# Matching a wanted uniaxial stress for Na2Bi2SeS3 (Imm2) by adjusting the strain along [001] under uniaxial stress

Target: a uniaxial stress of 0.65 GPa for Na2Bi2SeS3 (Imm2), give or take 0.08 GPa. The setting to find is the strain along [001] under uniaxial stress. Calculations are done with PBE in VASP 6.6.1. The available settings are -1.6, -0.8, +0.8 and +1.6 %. There are no runs at any other setting.

Starting point: −1.6 %, which gives −1.01 GPa. The value so far is too low. Since more stretching needs more tensile stress, the next setting to try is −0.8 %, on the side that this points to. It gives −0.46 GPa. A straight line through the last two runs reaches the target at about +0.81 %. The nearest available setting is +0.8 %, which gives 0.37 GPa. A linear estimate from the last two runs gives about +1.34 %. The closest available setting is +1.6 %, and it gives 0.65 GPa. This lies within the tolerance of the target, and the search is done.

Here are all the runs from above, in the order they were done.

| strain (%) | uniaxial stress (GPa) |
|---|---|
| −1.6 | −1.01 |
| −0.8 | −0.46 |
| 0.8 | 0.37 |
| 1.6 | 0.65 |